The question here is which of 13 crystals of space group Imm2 that contain nitrogen has a density of 6.195 g/cm³, within 0.100 g/cm³, where the density is calculated with PBEsol in VASP one candidate at a time. The mean atomic mass is already known for every candidate and is listed below.

\begin{tabular}{lr}
\hline
candidate & mean atomic mass (u) \\
\hline
Y2Sc2In3N7 & 50.73 \\
AlGa2In2N5 & 46.61 \\
In2B3N5 & 33.21 \\
Nb2V2CN3 & 42.72 \\
Al3SbN2 & 38.45 \\
AlB2P2N & 20.76 \\
SrSn6N8 & 60.80 \\
SrSi6N8 & 24.55 \\
B5As2N3 & 24.59 \\
BaGe6N8 & 45.68 \\
Ge2N2O & 37.85 \\
GaB2N3 & 22.23 \\
SrGe6N8 & 42.36 \\
\hline
\end{tabular}

Earlier results for crystals of space group Imm2 that contain nitrogen show that those with a higher mean atomic mass mostly have a higher density, and this guides which candidate to try next.

A first calculation for BaGe6N8 gives a density of 5.503 g/cm³.

Below target. The next choice is AlGa2In2N5, with a higher mean atomic mass of 46.61 u. Its result is 6.111 g/cm³.

That matches the target of 6.195 g/cm³ closely enough, and this crystal is the one the search was after.